**Finding the strain along [010] under uniaxial stress that gives Si2GeO6 (C2) a target transverse strain**

The aim is to find the strain along [010] under uniaxial stress at which Si2GeO6 (C2) has a transverse strain of −0.06 % (tolerance 0.01 %). Calculations were run with SevenNet-0 in SevenNet 0.13.0. The available settings are limited to -1, -0.5, +0.5 and +1 %.

A first calculation at −0.5 % returns 0.06 %. The value so far is too high. Since a crystal that is stretched in one direction usually shrinks across it, the next run used +0.5 %, which gave −0.06 %. This meets the target within the tolerance, and the search finished after two runs.